In this example we wanted to know at which thickness of a film with (0001) faces the mean nearest-neighbour distance of Ni3S2 (R32) reached 2.225 Å, within 0.001 Å. We answered this with PET-OMat-S calculations in UPET. We could only run calculations at 7, 9.3, 11.7 and 14 Å, so we limited the search to these settings.

The first run, at 7 Å, gave 2.215 Å. We had started at one end of the range, and the result there was already too low. Because no setting lay further out on that side, the search could only continue in the other direction. The next run used 11.7 Å and returned 2.225 Å. Since this was close enough to the target of 2.225 Å, no further runs were needed.